This section determines, by WC calculations in SIESTA 5.4.2, the biaxial strain in the (001) plane that brings the effective electron mass of NaReO4 (I4_1/a) to 3.191 mₑ within 0.040 mₑ. Only the settings 0, +1.2, +2.4 and +3.6 % can be computed.

The first run, at 0 %, gives 2.977 mₑ.

With +1.2 %, the next run gives 3.193 mₑ. This setting was chosen because the first run, made at the outermost available setting, gave a value below the target, which leaves settings on one side only.

With this result the target of 3.191 mₑ is reached within the tolerance, and the search stops.

An interpolation between the runs puts the setting that gives exactly 3.191 mₑ near +1.19 %.